Search for La2O3 (P-3m1): at what biaxial strain in the (0001) plane is the band gap equal to 3.74 eV, within 0.01 eV? Each run is a PBE+SOC calculation in GPAW. Relaxation of the structures was done earlier, with PBE. Runs are available only at 0, +1, +2 and +3 %.

The search starts at 0 %. The result is 3.82 eV. The first run sat at an extreme setting and came out too high. That leaves settings on one side only. +2 % is next. It gives 3.64 eV.

A linear estimate from the last two runs puts the target at about +0.9 %. The next run is at +1 %, the nearest setting. Result: 3.74 eV. This is within the tolerance. The search ends.